# Finding the pressure that gives InAsO4 (Cmmm) a target mean nearest-neighbour distance

This work finds, by PET-OMat-S calculations with UPET, the pressure for which the mean nearest-neighbour distance of InAsO4 (Cmmm) equals 1.880 Å to within 0.001 Å. The accessible settings are limited to 0, 2.5, 5 and 10 GPa.

The first run, at 2.5 GPa, gives 1.901 Å. At this stage the result is too high. It is known that pressure usually brings the atoms closer together. The search therefore moves to 10 GPa, which yields 1.880 Å. The result agrees with the target of 1.880 Å within the tolerance, and the search is complete.